Exercise: at which biaxial strain in the (001) plane does the volume per atom of NbMoN2 (Imm2) reach 10.809 Å³, within 0.030 Å³? We answer this with calculations using MACE-MPA-0 in MACE. The allowed settings are -1.5, 0, +1.5 and +3 %. We cannot run a calculation at any other setting.

Start with 0 %. The calculation returns 10.458 Å³.

We have a value that is too low. It is known that stretching a crystal usually gives it more volume. This points to +1.5 % as the next setting. That run gives 10.626 Å³.

The last two runs define a straight line. On it, the target lies at roughly +3.1 %. The closest setting we can use is +3 %, which gives 10.810 Å³.

This is within the tolerance, so the search ends.